## Crystals of two elements with a prescribed minimum direct gap

This entry seeks, among 10 crystals of two elements, one with a minimum direct gap of 4.37 eV, within 0.10 eV. The minimum direct gap is calculated for one candidate at a time with revTPSS in VASP. Structural relaxation preceded these calculations and was done with r2SCAN+D3(BJ).

The mean atomic mass of each candidate is already known:

| candidate | structure | mean atomic mass (u) |
|---|---|---|
| As2Se3 | C2/m | 77.4 |
| AuBr | P4_2/ncm | 138.4 |
| BiI3 | R-3 | 147.4 |
| P2O3 | Fd-3m | 22.0 |
| Bi2O3 | Fd-3m | 93.2 |
| WS2 | R3m | 82.7 |
| GeBr4 | P2_1/c | 78.4 |
| HgF | I4/mmm | 109.8 |
| Sb2O3 | Fd-3m | 58.3 |
| As2O3 | Fd-3m | 39.6 |

Earlier results for crystals of two elements show that those with a higher mean atomic mass mostly have a smaller minimum direct gap. This guides the choice among the candidates.

1. The first candidate is Sb2O3, with a minimum direct gap of 3.38 eV.
2. The value is below the target. A candidate with a lower mean atomic mass, P2O3 at 22.0 u, gives 4.45 eV.

This crystal matches the target of 4.37 eV and is the one that was looked for. The search ends after two runs.